## A survey of crystals that contain chlorine in pursuit of a target Fermi velocity

Calculations with r2SCAN in VASP are used to identify which of 11 crystals that contain chlorine reaches a Fermi velocity of 1.4 ×10⁵ m/s, within 0.1 ×10⁵ m/s. The candidates are treated one at a time. Before these calculations, the structures were relaxed with a different method, PBEsol. The candidates are listed below together with their mean atomic mass, which is known beforehand.

```
candidate  structure  mean atomic mass (u)
Sn2NCl         P-4m2                 71.72
Ni2NCl         P-4m2                 41.71
Mn2PCl          P3m1                 44.08
Co2NCl          P3m1                 41.83
La2CCl          R-3m                 81.32
Ni2PCl          P3m1                 45.95
Mn2PCl          R-3m                 44.08
NiAgPCl          R3m                 58.25
NiAgAsCl         R3m                 69.23
Pb2NCl         P-4m2                115.96
YZrHCl           R3m                 54.15
```

The choice of candidates is guided by a trend seen in earlier results for crystals that contain chlorine, in which a higher mean atomic mass is mostly accompanied by a higher Fermi velocity.

1. For NiAgPCl, the first crystal examined, the result is 2.3 ×10⁵ m/s.
2. Since the value is too high, the next candidate should have a lower mean atomic mass. Ni2NCl, with 41.71 u, gives 1.4 ×10⁵ m/s.

With this value close to 1.4 ×10⁵ m/s, the search has found its crystal after two runs.